The question is which of 11 point defects in crystals that contain selenium comes within 0.100 % of a change in volume per atom of 1.885 %. Calculations with rev-vdW-DF2 in Quantum ESPRESSO check one candidate at a time. Each candidate already has a calculated distance to the site's neighbours. The values are these:

| candidate | crystal structure | defect | mean distance to neighbours (Å) |
|---|---|---|---|
| WMoTe3Se | P3m1 | Bi-doped, cell of 24 atoms | 2.88 |
| WMoSeS3 | R3m | Br-doped, −1.5% biaxial strain in the (0001) plane, cell of 24 atoms | 2.65 |
| PtSeS | P3m1 | 25% P | 2.40 |
| Ga2TeSe | P6_3mc | Sb-doped, +0.8% biaxial strain in the (0001) plane, cell of 32 atoms | 2.63 |
| WMoTeSe3 | P3m1 | Cr-doped, cell of 24 atoms | 2.48 |
| PbSe | rock salt | 6.25% I | 3.28 |
| Ge3SnSe3S | Pm | 16.7% Sb | 2.88 |
| PdSe2 | Pa-3 | 12.5% Sb | 2.64 |
| HfTaSe4 | P-3m1 | As-doped, cell of 24 atoms | 2.65 |
| NbMoTeSe3 | P3m1 | Sc-doped, cell of 24 atoms | 2.75 |
| WMoTe2Se2 | P-6m2 | Ta-doped, cell of 24 atoms | 2.60 |

The choice follows a trend seen in earlier results for point defects in crystals that contain selenium. Those with a larger distance to the site's neighbours mostly have a larger change in volume per atom. For PtSeS with 25% P, the first candidate, the calculation gives −1.808 %. The result stays under the target. The next candidate, Ge3SnSe3S with 16.7% Sb, has a larger distance to the site's neighbours (2.88 Å) and gives 1.561 %. The value is too low. Next comes PbSe with 6.25% I, with a larger distance to the site's neighbours of 3.28 Å, and it gives 1.905 %. The value falls within the tolerance, which makes this the crystal the search looks for.